Which biaxial strain in the (111) plane gives AlN (rock salt) the right volume per atom

So, for AlN (rock salt): which biaxial strain in the (111) plane brings its volume per atom to 8.05 Å³, to within 0.02 Å³? We'll work it out with PBE+D4, using CP2K. We can only run it at -1.6, -0.8, 0, +0.8 and +1.6 %, so those are the settings to pick from.

We start at 0 % and get 8.17 Å³. We know that stretching a crystal usually gives it more volume. With the current value too high, the sensible next step is -0.8 %, and that gives 8.05 Å³. This is close enough to 8.05 Å³, within the tolerance, so the search is done after two runs.